### Screening crystals of space group P3m1 for a prescribed Young's modulus

The aim is to find, among 11 crystals of space group P3m1, a crystal whose Young's modulus equals 89.9 GPa to within 8.0 GPa. Candidates are evaluated successively by MACE-MPA-0 calculations with MACE. The following table gives the volume per atom of the candidates, taken from previous calculations.

| candidate | volume per atom (Å³) |
|---|---|
| Al2GaCu2 | 14.97 |
| InAuS2 | 25.73 |
| Zn3HgSe2S2 | 23.63 |
| BaSr2Ti2SnO9 | 13.00 |
| GaIn2Sb3 | 34.01 |
| AlGa3In4N8 | 13.76 |
| GaCuO2 | 12.67 |
| CaZn3O4 | 13.77 |
| Co3Cu2Ru | 11.86 |
| Al5Ga5P2C6 | 13.71 |
| ZrRuMo4N6 | 10.32 |

Within crystals of space group P3m1, a larger volume per atom has mostly been found together with a lower Young's modulus in previous results, and this observation informs which candidate is examined next.

1. For the first candidate, AlGa3In4N8, the calculation yields 158.8 GPa.
2. The result being too high, the search proceeds to Al2GaCu2, whose volume per atom of 14.97 Å³ is larger. It returns 93.7 GPa.

Its result meets the target of 89.9 GPa, so this is the crystal that was looked for.